For MgZn2O3 (R3), the aim is to find the pressure at which the lattice parameter a comes to 5.5434 Å within 0.0080 Å. Calculations with SevenNet-0, carried out in SevenNet 0.13.0, settle the matter. At our disposal are runs at the settings 0, 5, 10 and 15 GPa and at no others, and it is within this set that the answer has to be found.

A first calculation at 0 GPa yields 5.7058 Å.

It is known that pressure usually shortens the lattice parameters. With the current value too high, this fixes the side on which the search must continue, and the run with 5 GPa returned 5.6399 Å.

The last two runs, joined by a straight line, suggest that the target is reached at about 12.3 GPa. We therefore take 10 GPa, the nearest setting, and obtain 5.5859 Å.

On a linear estimate based on the last two runs the target lies at roughly 13.9 GPa. Of the settings available, 15 GPa comes closest, and there the result is 5.5396 Å.

This meets the target 5.5434 Å within the tolerance, which concludes the search after four runs.